Which of 13 crystals that contain iridium has a volume per atom of 12.712 Å³, within 0.200 Å³? To find out, I calculated the volume per atom for one candidate at a time. I used SevenNet-0 in SevenNet 0.13.0. The mean atomic mass does not need to be calculated. The table lists it for every candidate.

| candidate | mean atomic mass (u) |
|---|---|
| CuIrO3 (R-3c) | 61 |
| Pt3IrSi3Ge (Pm) | 117 |
| Al2CoIr (P4/mmm) | 76 |
| Co2PtIr (I-4m2) | 126 |
| PtIrSi2 (P2_1/m) | 111 |
| FeCoPdIr (Pmmm) | 103 |
| CoNiIr2Si4 (Pm) | 77 |
| CaIrO3 (Cmcm) | 56 |
| Co6PdIr3 (Pm) | 104 |
| Sc3IrC4 (Immm) | 47 |
| Al3CoIr2 (C2/m) | 87 |
| PtIrGe2 (Pmn2_1) | 133 |
| CoNi2IrSi8 (Cm) | 49 |

We use a trend to guide the search. For crystals that contain iridium, earlier results link a higher mean atomic mass to a larger volume per atom in most cases. For the first run, I chose Sc3IrC4. Its calculated volume per atom is 11.800 Å³. The value lies below the target. A crystal with a higher mean atomic mass is therefore next. This is CuIrO3, at 61 u. The result is 10.729 Å³. With CuIrO3, the search moved in the wrong direction. This goes against the rule of thumb. Other things besides the mean atomic mass must matter. The next step follows. Since the value is too low, the search moves to a higher mean atomic mass. The next candidate is Co6PdIr3, with 104 u. It gives 12.573 Å³. The target of 12.712 Å³ is met within the tolerance. The search over crystals took three runs.